This exercise finds the thickness of a film with (11-20) faces giving CdPbTeSe (P3m1) a band gap of 1.90 eV, within 0.04 eV. All runs are LAK calculations in VASP 6.6.1. The geometries used here come from earlier relaxations with PBEsol. The choice of settings is limited to 4.6, 6.9, 9.2 and 11.6 Å.

The first run, at 9.2 Å, gives 1.71 eV. The result falls short of the target. A second run at 11.6 Å is needed to see the trend, and it yields 1.50 eV. The last step went the wrong way. The next run, on the other side at 4.6 Å, gives 2.22 eV. The target lies between the results at 4.6 Å and 9.2 Å, so the next run is at 6.9 Å. It gives 1.90 eV. The deviation from the target of 1.90 eV is within the tolerance, so no further runs are needed.